Which strain along [010] under uniaxial stress gives HfO2 (Pnma) a volume per atom of 9.560 Å³? The tolerance is 0.007 Å³. Runs with PBEsol in CP2K settle this. Each run must use one of the settings -3, -2, -1 and 0 %.

The first run, at 0 %, gives 9.611 Å³.
The value so far is too high. It is known that stretching a crystal usually gives it more volume. The next setting is chosen on the side this points to. That setting is -2 %. It gives 9.513 Å³.
A linear estimate from the last two runs puts the target near -1.0 %. The run is made at -1 %, the closest setting. The result is 9.562 Å³.
This lies within the tolerance, and the search ends.